We look for the strain along [001] under uniaxial stress at which Ga3AsP2 (Imm2) has a mean nearest-neighbour distance of 2.4418 Å (to within 0.0007 Å), using GFN1-xTB in tblite 0.8.0. Runs can be performed at -2.4, -1.2, 0, +1.2 and +2.4 %, but not at any intermediate setting.

Starting at 0 %, we obtain 2.4476 Å. So far the value is too high. We know that stretching a crystal usually moves its atoms apart, so the search continues with -2.4 % and obtains 2.4415 Å. That result meets the target of 2.4418 Å within the tolerance, and we stop after two runs. An interpolation between runs places exactly 2.4418 Å near -2.28 %.